## Which biaxial strain in the (001) plane gives MnFe2Ni3 (P2/m) the maximum atomic spin moment we want?

For MnFe2Ni3 (P2/m), which biaxial strain in the (001) plane gives a maximum atomic spin moment of 2.34 μB, within 0.01 μB? I find out by running PBEsol calculations in GPAW. You can choose among -2.25, -1.5, -0.75 and 0 %, since these are the settings at which runs can be done.

I start at 0 % and get 2.44 μB. Too high on the first run, at a setting that cannot be pushed further: so the remaining candidates all lie on one side. The next run uses -0.75 % and gives 2.40 μB. I moved in the right direction but fell short, so the next run is at -2.25 %, further on. It gives 2.34 μB. With 2.34 μB at -2.25 %, I have reached 2.34 μB within the tolerance, after three runs.